The longitudinal speed of sound is to be 4.2 km/s, within 0.1 km/s, for one of 11 crystals that contain sodium. Candidates are calculated singly with vdW-DF-cx, using SIESTA 5.4.2.

The mean atomic mass, already known for each candidate, is listed below.

| candidate | structure | mean atomic mass (u) |
|---|---|---|
| NaLi2As | Heusler | 27.95 |
| Cs2NaYF6 | Fm-3m | 49.17 |
| NaGa2TlTe4 | I422 | 109.65 |
| NaLi2P | Heusler | 16.96 |
| Rb2NaYF6 | Fm-3m | 39.68 |
| NaF | rock salt | 20.99 |
| Na4BrF3 | Pm-3m | 28.61 |
| Na2BrF | P4/mmm | 36.22 |
| Na4Br3F | Pm-3m | 43.83 |
| KNaAl2Te4 | I422 | 78.31 |
| NaBr | rock salt | 51.45 |

For crystals that contain sodium, earlier results show the longitudinal speed of sound is mostly lower where the mean atomic mass is higher. That points the way.

Candidate 1 is NaF, with a longitudinal speed of sound of 5.5 km/s.

Too high, so Cs2NaYF6 is tried next, with its higher mean atomic mass of 49.17 u. Result: 3.6 km/s.

A linear estimate from the last two results gives a mean atomic mass of roughly 40.27 u. The closest remaining candidate is Rb2NaYF6, at 39.68 u, which gives 4.2 km/s.

We have found the crystal matching 4.2 km/s, after three runs.